### Which biaxial strain in the (0001) plane yields the wanted band gap in GaS (P6_3/mmc)

Which biaxial strain in the (0001) plane gives GaS (P6_3/mmc) a band gap of 2.32 eV? A deviation of up to 0.01 eV is accepted. The band gap is calculated with HSE06@PBE in GPAW 26.7.0. The geometries come from an earlier relaxation with PBE+D3(BJ). The choice of setting is limited to -2.25, -1.5, -0.75 and 0 %.

Start at 0 %. This gives 2.26 eV. The result is too low, and the first run sat at the edge of the range. So only one direction is left. Running -0.75 % gives 2.32 eV. This is within the tolerance. The search ends.